### Finding the biaxial strain in its plane that gives GaTe (single layer) the wanted electron affinity

For GaTe (single layer), the aim was to find the biaxial strain in its plane at which the electron affinity reaches 3.66 eV, to within 0.01 eV. The calculations were made with HSE06 in VASP. All structures had first been relaxed with PBEsol, and the calculations were made on those. As it stands, we can compute results at 0, +0.75, +1.5 and +3 % and at no other settings.

The calculation at 0 %, the first of the series, gave 3.45 eV. +1.5 % was tried next, because the first run, made at the end of the range of settings, gave a value that was too low and left candidates on one side only. It gave 3.52 eV.

The value moved toward the target without reaching it. Continuing in the same direction, the run at +3 % gave 3.66 eV. As this is within the tolerance, no further runs were needed. The search took three runs in total.

All runs referred to so far appear in the table below, in the sequence in which they were performed.

```
strain (%)	electron affinity (eV)
0	3.45
1.5	3.52
3	3.66
```